# Setting the share of Bi replaced by Sb so that InBi (P4/nmm) has the required density

Problem: at which share of Bi replaced by Sb does the density of InBi (P4/nmm) reach 9.19 g/cm³, to within 0.10 g/cm³? This is answered by calculations with PBEsol in the unnamed plane-wave code. The available settings are 0, 25, 50, 75 and 100 %. Runs cannot be performed anywhere else.

A first calculation at 25 % yields 8.70 g/cm³.

This is too low, and one run does not show which way to go, so a second run is made at 50 %. It gives 8.19 g/cm³.

A straight line through the two latest results meets the target near 1 %, so the next run is at 0 %: 9.20 g/cm³.

This is within the tolerance of the target, so the search ends here.